To find the strain along [110] under uniaxial stress at which RuO2 (rutile) attains a volume per atom of 10.771 Å³, within 0.008 Å³, we performed a series of PBE calculations with CP2K. Since runs are possible only at 0, +0.75, +1.5 and +2.25 %, the answer is restricted to these values.

An initial calculation at +1.5 % yields 10.821 Å³.

It is known that stretching a crystal usually gives it more volume. As the current result was too high, this pointed to 0 % as the next setting, and the run there gave 10.713 Å³.

Drawing a straight line through the last two points suggests that the target is reached at roughly +0.81 %. At the nearest available setting, +0.75 %, the calculation yields 10.767 Å³.

This value lies within the tolerance, so the search was complete after three runs.